## Control of the mean nearest-neighbour distance of HgS (zinc blende) by share of S replaced by Se

We searched for the share of S replaced by Se at which the mean nearest-neighbour distance of HgS (zinc blende) equals 2.5711 Å to within 0.0030 Å. All runs used PBEsol as implemented in Quantum ESPRESSO 7.5. The accessible settings are restricted to 0, 25, 50, 75 and 100 %.

The initial run at 25 % resulted in 2.5653 Å. The value was too low, but one run cannot show the direction. We therefore ran a second calculation at 0 % and obtained 2.5476 Å. Since the last step led away from the target, the next run was placed at 50 % in the opposite direction. It yielded 2.5817 Å. The search ends without a suitable setting. The neighbouring settings 25 % and 50 % bracket the target of 2.5711 Å. Both results lie outside the tolerance. The nearer result is 2.5653 Å, obtained at 25 %. Linear interpolation places the target at about 34 %.